This section searches 12 crystals of space group P2/m for a shear modulus of 109.59 GPa, with a tolerance of 5.00 GPa. The shear modulus is calculated for each candidate in turn, with PET-MAD-S 1.6 in UPET 0.3.1.

The following values of mean nearest-neighbour distance come from earlier calculations on the candidates.

| candidate | mean nearest-neighbour distance (Å) |
|---|---|
| AgMo3 | 2.63 |
| LuScF6 | 2.13 |
| YSc4AlN6 | 2.21 |
| TaVRe2 | 2.65 |
| Pb6Te5Se | 3.21 |
| Pb4Te2SeS | 3.11 |
| YAl2InN4 | 2.14 |
| NaLaZn4P4 | 2.53 |
| Ta2NbWO8 | 2.00 |
| AgW3 | 2.68 |
| ScAl2GaN4 | 2.06 |
| Y4Sc3InN8 | 2.32 |

The choice is guided by a trend seen in earlier results for crystals of space group P2/m: those with a larger mean nearest-neighbour distance mostly show a lower shear modulus.

First, YAl2InN4 is calculated. Its shear modulus is 128.39 GPa. That is too high, so a crystal with a larger mean nearest-neighbour distance comes next: Y4Sc3InN8, whose mean nearest-neighbour distance is 2.32 Å. It gives 118.68 GPa. A straight line through the last two results puts the target at a mean nearest-neighbour distance of about 2.49 Å. Among the crystals left, NaLaZn4P4 comes nearest, at 2.53 Å, and gives 39.56 GPa. The search ended without a match. Judging by the results so far and the rule that guided the search, the wanted crystal should have a mean nearest-neighbour distance between 2.32 Å and 2.53 Å, but none of the untried candidates falls in that range. The closest result was that of Y4Sc3InN8, at 118.68 GPa.